For ZnO (wurtzite), which pressure gives a minimum direct gap of 0.830 eV, within 0.006 eV? Each run is a PBE calculation in VASP 6.6.1. The set of possible settings is fixed. It consists of 0, 4, 8 and 12 GPa.

The first run is at 0 GPa. It gives 0.718 eV. A value that is too low at an end setting leaves one direction open. The search takes that direction. 8 GPa gives 0.799 eV. The last two runs define a straight line. It hits the target near 11.1 GPa. The run at 12 GPa, the nearest setting, gives 0.833 eV. This lies within the tolerance. The search ends.